## Finding the biaxial strain in the (100) plane that gives MnFeNi2 (Pmmm) a chosen volume per atom

For MnFeNi2 (Pmmm) I look for the biaxial strain in the (100) plane at which the volume per atom comes to 12.20 Å³, within 0.03 Å³, using PBE calculations in GPAW. The runs I have available cover -2, -1, 0, +1 and +2 % and nothing in between.

Starting at 0 %, I find 11.87 Å³.
So far the result is too low, and I know that stretching a crystal usually gives it more volume. That points me to +2 %. It gives 12.18 Å³.
That meets the target: at +2 % the value is 12.18 Å³, and it took two runs.